Goal: find the biaxial strain in the (10-10) plane at which the volume per atom of SrAlGeH (P3m1) is 20.11 Å³, give or take 0.03 Å³. The calculations are done with SevenNet-0 in SevenNet 0.13.0. The available settings are -1, 0, +1 and +2 %, and no others can be run.

The first result, at 0 %, is 19.87 Å³. We know that stretching a crystal usually gives it more volume. With the current value too low, that points toward +2 %, which comes out at 20.31 Å³. A straight line through the last two runs reaches the target at about +1.1 %. The nearest available setting is +1 %, which gives 20.09 Å³. With that, the result is inside the tolerance and no further runs are needed.